Calculations with PET-OMAD-S in UPET were used to find at which biaxial strain in the (001) plane the mean nearest-neighbour distance of SrTaP2Cl (Ima2) came to 2.5109 Å, within 0.0020 Å. The available settings were limited to 0, +1.2, +2.4 and +3.6 %, and no runs were made at other values.

The run at +3.6 % came first and gave 2.5356 Å. The result up to this point was too high. Because stretching a crystal usually moves its atoms apart, the setting was changed to +1.2 %. This gave 2.5096 Å. This was within the tolerance, and the search ended.